# Strain along [001] under uniaxial stress as a control of the minimum optical phonon frequency in SnO2 (rutile)

This section locates, by PBEsol calculations in VASP, the strain along [001] under uniaxial stress for which the minimum optical phonon frequency of SnO2 (rutile) equals 95.93 cm⁻¹ within 0.70 cm⁻¹. Calculations are available only at -3, -1.5, 0, +1.5 and +3 %.

The calculation at 0 %, the starting point, gives 103.03 cm⁻¹.
The value is too high. One run cannot indicate the direction, so we add a second run at +3 %, which gives 110.52 cm⁻¹.
A straight line through the two most recent points meets the target near -2.8 %. The run at -3 %, the nearest possible setting, yields 95.77 cm⁻¹.
The target of 95.93 cm⁻¹ is thus met within the tolerance, and the search stops here.